# Estimated Vickers hardness across a set of crystals of space group Imm2

We search 11 crystals of space group Imm2 for an estimated Vickers hardness of 3.5 GPa, within 0.2 GPa, calculating one candidate at a time with PBEsol in the unnamed code. The following table gives each candidate with its bulk modulus, taken from earlier calculations.

```
candidate    bulk modulus (GPa)
In5AsP3N                   72.5
Ga5AsP3N                   92.5
Al2In3P5                   74.6
In5Sb2As3                  49.5
Al2Ga3Sb4As                55.3
AlGa2N3                   192.6
In5As2P3                   62.0
In5As4P                    57.7
Al3AsP2                    81.8
Al5AsP3N                   95.2
In5Sb2P3                   54.7
```

Earlier results for crystals of space group Imm2 show that those with a higher bulk modulus mostly have a higher estimated Vickers hardness. This trend guides the choice of candidates.

The first candidate is Al2Ga3Sb4As, with an estimated Vickers hardness of 4.8 GPa. The value is too high, so we turn to In5Sb2As3, whose bulk modulus is lower at 49.5 GPa. Its result is 3.6 GPa. This crystal satisfies the tolerance and is the one looked for, and the search concludes after two runs.